UPET 0.3.1 calculations with PET-OMAD-S guide the search. The target is a mean nearest-neighbour distance of 1.8878 Å for LiTaO3 (Cmcm), within 0.0020 Å. We vary the biaxial strain in the (100) plane. Our data set gives results at -3, -2, -1 and 0 % only.

We start at 0 %. The result is 1.8991 Å.

Our current result is too high. Because stretching a crystal usually moves its atoms apart, we choose −1 % next. That run gives 1.8889 Å.

That is close enough to 1.8878 Å, and we stop here after two runs.